Question: which of these 12 crystals of space group Ibam reaches a formation energy of -0.93 eV/atom, within 0.04 eV/atom? We answer it with PBEsol in GPAW, one candidate per run.

For every candidate, the mean atomic mass is known in advance. Here it is.

\begin{tabular}{lr}
\hline
candidate & mean atomic mass (u) \\
\hline
Na2MgSe2 & 45.65 \\
LiGaSe2 & 58.65 \\
Ba2ZnAs2 & 97.98 \\
InAg3S2 & 83.76 \\
Na2ZnSe2 & 53.86 \\
CuAg3S2 & 75.21 \\
LiAg3S2 & 65.78 \\
NaAg3S2 & 68.45 \\
Cs2SiAs2 & 88.75 \\
Sr2HgBi2 & 158.76 \\
ZnSiO3 & 28.29 \\
Na2CdSe2 & 63.27 \\
\hline
\end{tabular}

For crystals of space group Ibam, earlier results show that a higher mean atomic mass mostly goes with a higher formation energy. We use this to pick the next candidate.

1. Candidate 1 is NaAg3S2. We get a formation energy of -0.30 eV/atom.
2. The value is above the target. So the next crystal should have a lower mean atomic mass. ZnSiO3 has 28.29 u, and it gives -2.23 eV/atom.
3. From the last two points, a straight line suggests a mean atomic mass near 55.34 u. We take Na2ZnSe2, which has 53.86 u. The result is -0.91 eV/atom.

Na2ZnSe2 gives -0.91 eV/atom. This meets the target of -0.93 eV/atom. It took three runs.